# Picking one of the crystals that contain gallium by its formation energy

Here the question was which of 12 crystals that contain gallium reaches a formation energy of -0.718 eV/atom, to within 0.030 eV/atom. The candidates were done one after another with LDA in VASP 6.6.1.

We already have the volume per atom of each candidate from previous calculations. They are:

| candidate | structure | volume per atom (Å³) |
|---|---|---|
| Ga5AsN4 | R3m | 12.828 |
| AlGaAg2Te4 | I-4 | 29.052 |
| GaIn3Sb4 | P-43m | 32.194 |
| AlGa2In3Sb6 | Pm | 30.846 |
| Ti2GaP3 | P-6m2 | 15.319 |
| Mn2CrGaN | P4/mmm | 10.244 |
| Ga2In3Sb3As2 | Imm2 | 28.806 |
| GaIn2N3 | P3m1 | 13.753 |
| ScGaN2 | R-3m | 10.046 |
| GaIn3P4 | P-43m | 23.436 |
| GaAlSb2 | Cm | 28.281 |
| MnCrGa2 | Heusler | 12.343 |

The choice is guided by earlier results for crystals that contain gallium: in those, a larger volume per atom mostly came with a higher formation energy.

1. The search begins with GaIn3Sb4. Its formation energy is -0.086 eV/atom.
2. Too high, so the next choice is a crystal whose volume per atom is smaller. That is Ti2GaP3, at 15.319 Å³, and it comes out at -0.732 eV/atom.

That is close enough to -0.718 eV/atom, so the search stops with this crystal.